The exercise asked at which pressure the density of Bi2Te3 (R-3m) reached 8.251 g/cm³, within 0.030 g/cm³. Calculations with PET-OMAD-S in UPET were used to answer it. Calculations were limited to the settings 0, 1, 2 and 3 GPa.

We began at 2 GPa and obtained 8.624 g/cm³.

At this stage the value was too high. It is known that pressure raises the density. The search therefore continued with 0 GPa, and the result was 8.241 g/cm³. With the result inside the tolerance around the target of 8.251 g/cm³, the search finished after two runs.